Goal: a volume per atom of 10.263 Å³ for Rh5B4 (P6_3/mmc), within 0.030 Å³, by choosing the pressure. Method: PBEsol, run in VASP 6.6.1. Only the settings 0, 5, 10, 15 and 20 GPa are open to us.

The starting point is 0 GPa. There the value is 10.601 Å³.

So far the value is too high. We know that pressure lowers the volume per atom. The search therefore moves to 10 GPa. The result is 10.257 Å³.

This falls within the tolerance. No further runs are needed.